We are looking for a crystal with a density of 2.6 g/cm³, within 0.2 g/cm³, among 12 crystals of space group Fm-3m. The density of each candidate is calculated with PBE in VASP, one by one.

The mean atomic mass of every candidate is already known:

| candidate | mean atomic mass (u) |
|---|---|
| BeCl3 | 29 |
| BeSe3 | 61 |
| Ti3PO6 | 27 |
| Cs3Pr | 135 |
| Mn3Cr | 54 |
| ZrPb2H6 | 57 |
| RbK15Cl16 | 39 |
| NiSi3 | 36 |
| C7N | 12 |
| Ag3F | 86 |
| Sc3Cu | 50 |
| As7O | 68 |

Previous results give us a rule of thumb for crystals of space group Fm-3m. When their mean atomic mass is higher, their density is mostly higher too, and this guides the choice.

The search begins with As7O, giving 6.4 g/cm³.

The value lies above the target. A crystal with a lower mean atomic mass should help, so C7N (12 u) is next, giving 2.7 g/cm³.

This crystal fits the target of 2.6 g/cm³, and the search ends here.